The question was at which biaxial strain in the (001) plane the mean nearest-neighbour distance of CdHgO2 (P4/mmm) came to 2.386 Å, within 0.004 Å. This was answered by MACE-MPA-0 calculations in MACE 0.3.16. Runs were possible only at 0, +0.8, +1.6 and +2.4 %.

Started at 0 %. Result: 2.432 Å.

The result of the first run, made at an end of the range of settings, was too high. That left only the settings on one side. +0.8 % was tried next and gave 2.408 Å.

The last two results, joined by a straight line, put the target near +1.53 %. The next run was at +1.6 %, the closest available, and gave 2.383 Å.

This result was close enough to the target of 2.386 Å, within the tolerance, and the search was finished.

Runs, in the order made:

```
strain (%)  mean nearest-neighbour distance (Å)
0                                         2.432
0.8                                       2.408
1.6                                       2.383
```